Finding a given maximum zone-centre phonon frequency without LO shift among crystals of space group P-4m2

Calculations with SevenNet-l3i5 in SevenNet are used, one candidate at a time, to find which of 14 crystals of space group P-4m2 reaches a maximum zone-centre phonon frequency without LO shift of 567.75 cm⁻¹, allowing 30.00 cm⁻¹.

The table below lists the mean nearest-neighbour distance for each candidate, taken from earlier calculations.

| candidate | mean nearest-neighbour distance (Å) |
|---|---|
| Mg3Ni8Pd | 2.5124 |
| AlGa3Sb2As2 | 2.5728 |
| YGaN2 | 2.0933 |
| HfVO4 | 1.9880 |
| Mn2AgAuAs2 | 2.6444 |
| La2I2NCl | 2.9735 |
| NiPt2IrGe2 | 2.4646 |
| Si3Sn | 2.4529 |
| InNiSb2 | 2.5763 |
| GaInN2 | 2.0412 |
| Li4Ti2SiSnO10 | 1.8428 |
| GeSnC14 | 1.6700 |
| Co3Ni3Ru2 | 2.5210 |
| GePb2C | 2.4999 |

The choice is guided by earlier results for crystals of space group P-4m2, in which the maximum zone-centre phonon frequency without LO shift mostly falls as the mean nearest-neighbour distance rises. First to be calculated is Co3Ni3Ru2, which comes out at 293.70 cm⁻¹. As the result is too low, the search moves to a smaller mean nearest-neighbour distance and takes GaInN2 (2.0412 Å), which comes out at 595.45 cm⁻¹. The value is close enough to the target of 567.75 cm⁻¹, so the search ends with this crystal.